Which of the 11 crystals that contain germanium has a mean nearest-neighbour distance of 3.0968 Å, to within 0.0400 Å? Calculations with rVV10 in the unnamed plane-wave code answer this, taking one candidate at a time. The mean atomic mass of each candidate, known beforehand, is given in the table.

```
candidate           mean atomic mass (u)
Sc3GeSbS7 (P3m1)                   46.14
SnGeSiC (R3m)                      57.86
GeSb4Te7 (P-3m1)                  121.07
Sc2Ge2Te5 (P-3m1)                  97.02
GeTe (Ibam)                       100.11
GeBi2Te2Se2 (R3m)                 129.10
GeBi2Sb2Te7 (P3m1)                135.61
Sc2Ge2Se5 (P-3m1)                  70.00
GeSnC2 (P-6m2)                     53.84
CdGe2Br6 (P-3m1)                   81.90
Sc2Ge2S5 (P-3m1)                   43.94
```

In earlier results for crystals that contain germanium, the mean nearest-neighbour distance mostly rises with the mean atomic mass: a higher mean atomic mass goes with a larger mean nearest-neighbour distance. The candidates are chosen accordingly. Starting with GeSnC2, the calculated mean nearest-neighbour distance is 2.0004 Å. The result falls short of the target. The next candidate has a higher mean atomic mass: GeBi2Sb2Te7 (135.61 u), giving 3.0950 Å. This crystal is the one sought, and the search ends after two runs.